# The strain along [110] under uniaxial stress at which ZnCu2GeSe4 (I-4) reaches a target mean nearest-neighbour distance

The aim is to find the strain along [110] under uniaxial stress at which the mean nearest-neighbour distance of ZnCu2GeSe4 (I-4) reaches 2.3923 Å, to within 0.0004 Å. The mean nearest-neighbour distance is calculated with PBEsol in SIESTA. Calculations are available only at the following settings: -3, -2, -1 and 0 %.

The first run, at 0 %, gives 2.4005 Å. As the result to date is too high, and because stretching a crystal usually moves its atoms apart, the search moves to −1 %. This gives 2.3976 Å. A straight line through the last two runs reaches the target at about −2.8 %. The nearest available setting is −3 %, which gives 2.3925 Å. This is within the tolerance, and the search ends after three runs.